We look for the strain along [1-100] under uniaxial stress at which CrMoN2 (P3m1) has a volume per atom of 9.13 Å³. A result within 0.01 Å³ of this counts as a match. All runs use PET-OMat-S in UPET. Before we look for an answer, keep in mind that calculations can only be run at a fixed set of settings, namely -3, -2, -1 and 0 %.

As a starting point we choose -3 %, and the calculation gives 9.08 Å³. The value so far is too low. We know that stretching a crystal usually gives it more volume, so the next setting should lie on the side this points to. We try -2 %, which gives 9.13 Å³. That result lies within the tolerance, and we can stop here. The search took two runs.